**Screening of crystals that contain bromine with respect to band gap**

Among 8 crystals that contain bromine, the one with a band gap of 4.76 eV, within 0.10 eV, was sought. The band gap was calculated for one candidate at a time at the WC level with ABINIT. For each candidate, the mean atomic mass is already known and is given in the table below.

| candidate | structure | mean atomic mass (u) |
|---|---|---|
| KBr | rock salt | 60 |
| NaBr | rock salt | 51 |
| Cs2PdBr6 | Fm-3m | 95 |
| RbBr | rock salt | 83 |
| CsHgBr3 | cubic perovskite | 115 |
| CsBr2F | P4/mmm | 78 |
| CsPbBr3 | cubic perovskite | 116 |
| LiBr | wurtzite | 43 |

Among crystals that contain bromine, a higher mean atomic mass has been found in earlier results to go mostly with a smaller band gap, and the selection was guided accordingly.

A value of 1.48 eV was obtained for the first candidate, CsPbBr3.

This result is too low, so a crystal with a lower mean atomic mass was chosen next: KBr, whose mean atomic mass is 60 u. It gave 4.36 eV.

Fitting a straight line to the last two results pointed to a mean atomic mass of about 52 u. Next was NaBr, with 51 u, the nearest available. Result: 4.04 eV.

With NaBr, the result departed from the target despite the rule of thumb, so the mean atomic mass is evidently not decisive on its own. The search was then continued. As the value was too low, LiBr was taken next because of its lower mean atomic mass of 43 u. A value of 4.82 eV was obtained.

This crystal matches the target of 4.76 eV within the tolerance and was accordingly taken as the result of the search.